### Search among crystals of space group P-3m1 for a target elastic constant C11

The elastic constant C11 of 13 crystals of space group P-3m1 is calculated one by one with SevenNet-l3i5 in SevenNet 0.13.0 until one comes to 213 GPa within 10 GPa. Known volume per atom of the candidates, from earlier calculations:

```
candidate   volume per atom (Å³)
HfWN2                     11.282
TaCrN2                     9.689
HfMoN2                    11.241
Mn2CoO3                   10.914
Ga3Te2S                   23.875
Ce2SnO6                   12.924
Zn2SnTeSe2                23.418
TaW2N3                    10.167
HfCrN2                    10.585
FeCo2Si6                  12.899
Cr3NiBi4                  22.977
ZrTi2Pb3O9                13.501
Sr2ReGeO6                 13.750
```

Earlier results for crystals of space group P-3m1 show that those with a larger volume per atom mostly have a lower elastic constant C11. This trend guides the choice of candidates, and it applies only to crystals of space group P-3m1. A first calculation for TaCrN2 yields 428 GPa. Too high: the search moves to a larger volume per atom, choosing Sr2ReGeO6 (13.750 Å³). The result is 118 GPa. By linear estimate from the last two results, the target lies near a volume per atom of 12.505 Å³. The closest remaining candidate, FeCo2Si6 at 12.899 Å³, gives 224 GPa. This is too high, so a crystal with a larger volume per atom is next: ZrTi2Pb3O9, with 13.501 Å³. It gives 220 GPa. This crystal is the one sought, and the search ends after four runs.